The strain along [111] under uniaxial stress is varied until the calculated Fermi velocity of AlIr (CsCl type) comes within 0.01 ×10⁵ m/s of 4.88 ×10⁵ m/s. All runs use LDA in VASP 6.6.1. Calculations can be carried out only at the following settings: -3, -2, -1 and 0 %.

Starting at 0 %, the calculation gives 4.73 ×10⁵ m/s. The value from the first run was too low, and that run already used an extreme setting. So the search can only go one way. -2 % comes next and gives 4.82 ×10⁵ m/s. A straight line through the last two runs reaches the target at about -3.3 %. The nearest available setting, -3 %, gives 4.88 ×10⁵ m/s. This result lies within the tolerance, and the search ended.